For MgZnO2 (I-42d), we need the biaxial strain in the (001) plane at which its band gap comes to 5.04 eV within 0.01 eV. We find it with evGW@r2SCAN runs in VASP. The structures had been relaxed beforehand with PBEsol. We can run at -0.75, 0, +0.75 and +1.5 % only.

First, at 0 %: 5.10 eV. This lies above the target. A second run at +0.75 % sets the direction and gives 5.04 eV. This lies within the tolerance of the target, so the search ends after two runs.